Goal: pick, from 10 sheets that contain zirconium, a crystal with an electron affinity of 5.436 eV within 0.070 eV. The electron affinity comes from r2SCAN runs in GPAW, one candidate at a time.

The table below lists the mean nearest-neighbour distance of each candidate from earlier calculations.

| candidate | mean nearest-neighbour distance (Å) |
|---|---|
| ZrTeSe | 2.7652 |
| ZrHfSn2S8 | 2.5419 |
| ZrI2 | 2.9473 |
| ZrCl2 | 2.6227 |
| ZrHf4Se10 | 2.6748 |
| ZrSe2 | 2.6954 |
| ZrPtSe2S2 | 2.4693 |
| ZrBr2 | 2.7628 |
| Zr3PtSeS7 | 2.4836 |
| Zr4SeS7 | 2.5738 |

Among sheets that contain zirconium, those with a larger mean nearest-neighbour distance mostly have a smaller electron affinity, according to earlier results. We use this to choose the next candidate. The first calculation, for ZrI2, returns an electron affinity of 3.806 eV. The value undershoots, so we select Zr4SeS7, whose mean nearest-neighbour distance of 2.5738 Å is smaller. This gives 5.256 eV. Fitting a straight line to the last two points gives a mean nearest-neighbour distance of roughly 2.5274 Å. Of the remaining crystals, ZrHfSn2S8 comes closest at 2.5419 Å. It yields 5.290 eV. That is too low, so the next candidate has a smaller mean nearest-neighbour distance: Zr3PtSeS7, at 2.4836 Å. It gives 5.516 eV. The search ends without a match. The results so far and the search rule put the wanted crystal at a mean nearest-neighbour distance between 2.4836 Å and 2.5419 Å, but no untried candidate falls in that range. The closest result belongs to Zr3PtSeS7, at 5.516 eV.